**Worked example: a target surface energy among films with (111) faces**

Problem: 9 films with (111) faces are candidates for a surface energy of 1.952 J/m², within 0.060 J/m². We calculate them one by one with PET-OMat-S in UPET 0.3.1.

Below, mean nearest-neighbour distance for each candidate, taken from earlier calculations.

```
candidate   crystal structure    film  mean nearest-neighbour distance (Å)
Sn(111)                   fcc   5.6 Å                               3.2146
Ag(111)                   fcc   4.8 Å                               2.9343
Ir2P(111)        antifluorite  12.9 Å                               2.3998
ScAl3(111)         Cu3Au type  14.1 Å                               2.8763
MnPt3(111)         Cu3Au type   4.5 Å                               2.7041
Fe(111)                   fcc   7.9 Å                               2.4446
Ni(111)                   fcc   4.0 Å                               2.4240
Nb(111)                   bcc   3.8 Å                               2.6093
Al3Co(111)         Cu3Au type   8.7 Å                               2.5632
```

Earlier results for films with (111) faces show mean nearest-neighbour distance and surface energy mostly moving in opposite directions: a larger mean nearest-neighbour distance, a lower surface energy. The next candidate is chosen accordingly.

Calculating Al3Co(111) first yields a surface energy of 0.864 J/m².

To bring the value up, we choose a smaller mean nearest-neighbour distance. Ir2P(111) has 2.3998 Å and gives 1.916 J/m².

This is the one looked for. It agrees with 1.952 J/m² within the tolerance.